### How to pick, from crystals of space group C2/m that contain gallium, a crystal with a given formation energy

In this example we have 12 crystals of space group C2/m that contain gallium and want to find one whose formation energy is -0.4736 eV/atom, within 0.0500 eV/atom. The formation energy is calculated for one candidate at a time, using PET-MAD-S 1.6 in UPET 0.3.1.

For each candidate we also know the mean nearest-neighbour distance from previous calculations. These values are collected in the following table.

```
candidate      mean nearest-neighbour distance (Å)
AlGaS3                                      2.2946
AlGaSe3                                     2.4338
GaAlN2                                      2.0491
Ga3InN4                                     2.0851
ScTi4TaGa8                                  2.6174
Sr2Ta2GaIr4                                 2.6702
GaIn2Sb2P                                   2.6284
AlGaTe3                                     2.6616
Ti6Al5Ga                                    2.7961
Sc3Ga2N5                                    2.1157
Sc2AlGa3In2N8                               2.1374
Sc3AlGa2N6                                  2.0629
```

For crystals of space group C2/m that contain gallium, earlier results suggest that a larger mean nearest-neighbour distance usually goes together with a higher formation energy. This gives us a useful hint about which candidate to try next. For AlGaSe3, the first candidate, the result is -0.7824 eV/atom. This is too low, so we next try a crystal with a larger mean nearest-neighbour distance: GaIn2Sb2P, whose mean nearest-neighbour distance is 2.6284 Å. It gives 0.0039 eV/atom. To bring the value down toward the target, we pick a crystal with a smaller mean nearest-neighbour distance, namely ScTi4TaGa8 with 2.6174 Å. It yields -0.4736 eV/atom. Since this result falls within the tolerance, we have found the crystal that matches -0.4736 eV/atom, after three runs.